A search among films with (100) faces for a crystal with a given net spin moment per atom

The net spin moment per atom of 11 films with (100) faces is to be calculated with PBE in VASP, one candidate at a time, until one meets 0.32 μB within 0.08 μB. The candidates and their densities of states near the Fermi level, known from earlier calculations, are listed below.

```json
[
  {"candidate": "Mn4Al2SbAs(100)", "crystal structure": "–", "film": "10 Å, As at the surface", "DOS within 0.2 eV of the Fermi level (states/eV per atom)": 0.656},
  {"candidate": "Ni3Pt(100)", "crystal structure": "C2/m", "film": "8.5 Å", "DOS within 0.2 eV of the Fermi level (states/eV per atom)": 1.681},
  {"candidate": "FeW2B2(100)", "crystal structure": "Immm", "film": "7.9 Å", "DOS within 0.2 eV of the Fermi level (states/eV per atom)": 0.567},
  {"candidate": "MnFe6(100)", "crystal structure": "C2/m", "film": "4.4 Å", "DOS within 0.2 eV of the Fermi level (states/eV per atom)": 1.323},
  {"candidate": "Ni3Pd2(100)", "crystal structure": "C2/m", "film": "11.2 Å", "DOS within 0.2 eV of the Fermi level (states/eV per atom)": 1.649},
  {"candidate": "MnCoB2(100)", "crystal structure": "Pmn2_1", "film": "6.0 Å", "DOS within 0.2 eV of the Fermi level (states/eV per atom)": 0.510},
  {"candidate": "CoNiPt(100)", "crystal structure": "Imm2", "film": "6.6 Å", "DOS within 0.2 eV of the Fermi level (states/eV per atom)": 1.206},
  {"candidate": "CaTiBePb2(100)", "crystal structure": "P4/nmm", "film": "9.0 Å", "DOS within 0.2 eV of the Fermi level (states/eV per atom)": 0.436},
  {"candidate": "SrCo2SeC(100)", "crystal structure": "I4mm", "film": "5.4 Å", "DOS within 0.2 eV of the Fermi level (states/eV per atom)": 0.627},
  {"candidate": "MgMn2Ir(100)", "crystal structure": "Ama2", "film": "9.0 Å", "DOS within 0.2 eV of the Fermi level (states/eV per atom)": 0.987},
  {"candidate": "CaMn2Pb2(100)", "crystal structure": "I4/mmm", "film": "6.8 Å", "DOS within 0.2 eV of the Fermi level (states/eV per atom)": 1.114}
]
```

Previous results for films with (100) faces suggest that their net spin moment per atom mostly rises with the density of states near the Fermi level, being larger where the density of states near the Fermi level is higher. This relation guided which candidates were tried.

The search starts with MgMn2Ir(100), for which the net spin moment per atom is 2.02 μB.

The result is above the target, so CaTiBePb2(100), with a lower density of states near the Fermi level of 0.436 states/eV per atom, is calculated next and gives 0.00 μB.

The straight line through the last two points reaches the target at a density of states near the Fermi level near 0.523 states/eV per atom, and MnCoB2(100), whose density of states near the Fermi level of 0.510 states/eV per atom is closest among those left, yields 0.52 μB.

Taken together, the results so far and the rule that guided the search place the wanted crystal at a density of states near the Fermi level between 0.436 states/eV per atom and 0.510 states/eV per atom, yet none of the candidates still untried falls in that interval. The closest result came from MnCoB2(100), at 0.52 μB, and the search ends here after three runs.